## Setting the biaxial strain in the (0001) plane to reach a chosen effective hole mass in MgCdTe2 (P3m1)

We want to find the biaxial strain in the (0001) plane at which the effective hole mass of MgCdTe2 (P3m1) reaches 0.415 mₑ, within 0.005 mₑ. We answer this with calculations using PBE+D3(BJ) in SIESTA 5.4.2. Only the following settings are possible for the runs: -1.6, -0.8, 0 and +0.8 %.

We start at 0 %. The result is 0.323 mₑ. This is too low. One run does not show which way to go. So we make a second run at −1.6 %. It gives 0.309 mₑ. The direction of the last step was wrong. A run at +0.8 %, on the other side, gives 0.414 mₑ. This result is within the tolerance. The search took three runs in total.